Which strain along [010] under uniaxial stress brings the minimum direct gap of TiGa2O5 (C2/c) to a set value?

For TiGa2O5 (C2/c), find the strain along [010] under uniaxial stress that gives a minimum direct gap of 4.859 eV, to within 0.009 eV. You compute each setting with PBE0 in VASP. Before these calculations, another method, PBE, relaxed the structures. You can run the calculation only at -0.8, 0, +0.8 and +1.6 %.

You start at 0 % and obtain 4.935 eV. That is too high, and one run does not show which way to go, so the second run uses +1.6 %. It gives 4.838 eV. Between 0 % and +1.6 % the value crosses the target, so +0.8 % comes next. It gives 4.885 eV. None of the available settings works. The results for +0.8 % and +1.6 % enclose the target of 4.859 eV, and both lie outside the tolerance. Of the two, +1.6 % comes closest with 4.838 eV. A linear estimate places the target at about +1.24 %.